Matching a set effective electron mass within crystals of four elements

Candidates: 11 crystals of four elements. Target: an effective electron mass of 1.859 mₑ, within 0.060 mₑ. Method rSCAN, code GPAW, one candidate per run. The band gap of each candidate is known from previous calculations:

| candidate | structure | band gap (eV) |
|---|---|---|
| AlGa2BN4 | Pm | 2.95 |
| ScAl2GaN4 | P3m1 | 3.42 |
| Al2InSbP2 | I-4m2 | 1.31 |
| LuYSi2O7 | C2 | 5.37 |
| AlGa2SbAs2 | I-4m2 | 0.72 |
| AlInAsP | Pmm2 | 1.49 |
| NaAgBrCl | R3m | 2.84 |
| YScSi2O7 | C2 | 5.32 |
| BaZrAl2O6 | I-42m | 3.42 |
| YAl2GaN4 | P3m1 | 2.66 |
| Ba2MgTeO6 | Fm-3m | 2.98 |

Among crystals of four elements, a larger band gap mostly goes with a larger effective electron mass, according to earlier results. The search uses this. Run 1 is AlGa2BN4. Its effective electron mass is 0.349 mₑ. Too low. The next choice is YScSi2O7, whose band gap is larger at 5.32 eV. It yields 1.927 mₑ. This is too high, so the next candidate has a smaller band gap: BaZrAl2O6, with 3.42 eV. It gives 1.865 mₑ. It matches the target of 1.859 mₑ. Search complete after three runs.